This section follows a search among 13 crystals that contain indium for a minimum direct gap of 3.856 eV, within 0.100 eV, in which the candidates are calculated one at a time with PBE in VASP 6.6.1.

The formation energy of each candidate is already known from earlier calculations and is listed in the following table.

| candidate | structure | formation energy (eV/atom) |
|---|---|---|
| YAlInN3 | P3m1 | -0.7068 |
| YAl2InN4 | P3m1 | -0.8680 |
| InSbTe3 | Cc | -0.1323 |
| Sc3InO6 | R-3 | -3.0171 |
| InBr | CsCl type | -0.7036 |
| Sc8AlInN10 | P-1 | -1.5691 |
| Ba2NbInO6 | P4/mmm | -2.5494 |
| Sc3InN4 | P-43m | -1.1847 |
| YScInN3 | Imm2 | -1.0677 |
| ScInSi2O7 | C2 | -2.7096 |
| Al2InP3 | R3 | -0.4770 |
| Y2InN3 | Immm | -1.0444 |
| In6AsP5 | P3m1 | -0.2233 |

Earlier results for crystals that contain indium show that those with a higher formation energy mostly have a smaller minimum direct gap. This guides the choice among the candidates.

1. For the first candidate, YScInN3, the minimum direct gap is found to be 1.529 eV.
2. The value is below the target, and the next candidate is therefore Sc3InO6, whose formation energy of -3.0171 eV/atom is lower. Its result is 3.870 eV.

That agrees with 3.856 eV within the tolerance, so this crystal is the one we were looking for.